# Searching among crystals with the Heusler structure that contain nickel for a given Fermi velocity

Using PBEsol in GPAW 26.7.0, we calculate the Fermi velocity of one candidate after another from 8 crystals with the Heusler structure that contain nickel until one comes within 0.100 ×10⁵ m/s of 4.585 ×10⁵ m/s. Before these calculations, the structures were relaxed with PBE. The mean atomic mass is already known for every candidate and is listed in the table below.

```
candidate  mean atomic mass (u)
MnTlNi2                      94
In2NiSn                     102
MnInNi2                      72
MnGaNi2                      61
NiCu2Sn                      76
NiAg2Sn                      98
InNi2Sn                      88
MnNi2Sn                      73
```

Among crystals with the Heusler structure that contain nickel, a higher mean atomic mass has mostly gone together with a higher Fermi velocity in earlier results, and this is used to choose among the candidates. For the first candidate, MnGaNi2, the Fermi velocity comes out at 4.182 ×10⁵ m/s. As the result lies below the target, the next choice is MnInNi2, with a higher mean atomic mass of 72 u. It gives 4.535 ×10⁵ m/s. This crystal is therefore the one we were looking for, and no further candidates need checking.